**Maximum zone-centre phonon frequency without LO shift across crystals of space group Fddd**

The aim is a maximum zone-centre phonon frequency without LO shift of 714.42 cm⁻¹, within 50.00 cm⁻¹, among 11 crystals of space group Fddd. Each candidate gets its own PET-OMAD-S calculation in UPET.

Earlier calculations already give the mean nearest-neighbour distance of every candidate, listed below.

```
candidate  mean nearest-neighbour distance (Å)
AgAuTe                                    2.67
ZrAl2                                     2.69
NaC8                                      1.57
LiAuTe                                    2.66
Na2Pd3Se4                                 2.60
AgAuSe                                    2.54
Al2Ru                                     2.57
TiSi2                                     2.52
In2Ru                                     2.78
Ga2Ru                                     2.55
BaC8                                      1.60
```

For crystals of space group Fddd, past results show a larger mean nearest-neighbour distance usually together with a lower maximum zone-centre phonon frequency without LO shift. Candidates are picked accordingly.

1. Starting with AgAuTe, the result is 197.44 cm⁻¹.
2. Since this falls short, a candidate with a smaller mean nearest-neighbour distance is chosen: TiSi2 (2.52 Å), which returns 425.89 cm⁻¹.
3. Too low. Next is BaC8, which has a smaller mean nearest-neighbour distance (1.60 Å), giving 1403.20 cm⁻¹.

Search closed without a result. The target was 714.42 cm⁻¹, and from the completed runs and the search rule the mean nearest-neighbour distance needed falls between 1.60 Å and 2.52 Å. For the candidates still untried, every mean nearest-neighbour distance lies outside that range. TiSi2's result of 425.89 cm⁻¹ came closest.